The target is an effective hole mass of 1.30 mₑ, with a tolerance of 0.04 mₑ, and the candidates are 9 crystals of four elements. Their effective hole mass is calculated one by one with PBE in SIESTA 5.4.2. Structural relaxation had been carried out with r2SCAN before the properties were calculated.

Earlier calculations provide the minimum direct gap of each candidate, and the table below summarises them.

```
candidate,structure,minimum direct gap (eV)
Na2La2Si3O10,I4/mmm,3.45
Cs2MgPbBr6,P4/mmm,2.08
Sr3Hf2SnO9,P4/mmm,3.26
ZrHf2TiO8,R3m,2.07
Ba2ScTaO6,Amm2,1.65
SrZrAl2O6,P4/mmm,2.31
Al5InSb5As,Cm,0.69
Al4GaSb4As,Cm,0.89
ZrHfSn2O6,P4mm,2.09
```

Earlier results suggest a useful rule for crystals of four elements: where the minimum direct gap is larger, the effective hole mass is mostly larger as well. The search followed this rule in choosing candidates.

1. Starting with ZrHfSn2O6, the calculated effective hole mass is 0.53 mₑ.
2. This is too low, so a crystal with a larger minimum direct gap is tried next: Na2La2Si3O10, whose minimum direct gap is 3.45 eV. It gives 1.29 mₑ.

Since this lies within the tolerance, the crystal in question is the one sought, and the search stops after two runs.